Question: which of 12 crystals of space group R3m reaches an elastic constant C11 of 385.0 GPa, within 10.0 GPa? Candidates are taken one by one and calculated with PET-MAD-S 1.6 in UPET 0.3.1.

Here are the mean nearest-neighbour distances of all candidates, taken from earlier calculations.

| candidate | mean nearest-neighbour distance (Å) |
|---|---|
| TlSiP | 2.443 |
| In5As2P2N | 2.459 |
| AlInB2As4 | 2.220 |
| SiPb3 | 2.763 |
| Si2PbN4 | 1.866 |
| Al2InBSb4 | 2.545 |
| LiCuIBr | 2.536 |
| Si3Ge2Sn5 | 2.534 |
| Ga2SbAs | 2.509 |
| CdPtAs2 | 2.451 |
| In4P3N | 2.402 |
| YScAl2N4 | 2.168 |

The choice is guided by a trend seen earlier for crystals of space group R3m. Those with a larger mean nearest-neighbour distance mostly show a lower elastic constant C11.

1. The search begins with Al2InBSb4, whose elastic constant C11 is 87.2 GPa.
2. The result is too low. We move to a crystal with a smaller mean nearest-neighbour distance, Si2PbN4 (1.866 Å), which gives 391.8 GPa.

This crystal is the one that was looked for, so the search stops here.